### Setting the minimum direct gap of BaSrTi2O6 (P4mm) by adjusting the strain along [100] under uniaxial stress

The question here is at which strain along [100] under uniaxial stress the minimum direct gap of BaSrTi2O6 (P4mm) reaches 2.585 eV, to within 0.007 eV. We answer it with r2SCAN+D3(BJ) calculations in the unnamed plane-wave code. The runs are restricted to -1.2, 0, +1.2 and +2.4 %. No other settings can be used.

The first run, at 0 %, gives 2.680 eV. Too high, then, and with one run there is no telling which direction helps. A run at −1.2 % follows and yields 2.725 eV. On a straight line through the two most recent points, the target would be met at about +2.5 %. The closest available setting, +2.4 %, gives 2.585 eV. The result lies within the tolerance, which ends the search after three runs.